## Controlling the minimum direct gap of Rb2S (antifluorite) through the thickness of a film with (111) faces

A search was made for the thickness of a film with (111) faces at which the minimum direct gap of Rb2S (antifluorite) equals 1.834 eV to within 0.005 eV, using PBE as implemented in Quantum ESPRESSO 7.5. Only the settings 4.5, 9, 13.6 and 18.1 Å can be examined, as the runs are restricted to these values.

The value obtained at 9 Å, the starting point, is 1.893 eV.

Since the value exceeds the target and one run gives no indication of direction, the next calculation is placed at 18.1 Å, yielding 1.942 eV.

The value moved away from the target, and the search therefore turns to 4.5 Å, on the opposite side, yielding 1.832 eV.

That result falls within the tolerance, which brought the search to an end.

In the table below, the runs described above appear in the sequence in which they were performed.

```
thickness (Å)  minimum direct gap (eV)
9                                1.893
18.1                             1.942
4.5                              1.832
```